The mean nearest-neighbour distance of Sr2CaMgCu4Sb4 (C2/m) is to be brought to 2.788 Å, within 0.001 Å, by choosing the biaxial strain in the (001) plane. The calculations use the unnamed code with r2SCAN. Calculations can be done at -1, -0.5, 0, +0.5 and +1 % and at no other setting.

Starting at 0 %, the result is 2.781 Å.

It is known that stretching a crystal usually moves its atoms apart. With the current value too low, the search continues at +0.5 %, which yields 2.785 Å.

The last two runs, joined by a straight line, point to about +0.87 %. At +1 %, the nearest setting available, the result is 2.788 Å.

This is within the tolerance, and the search ends.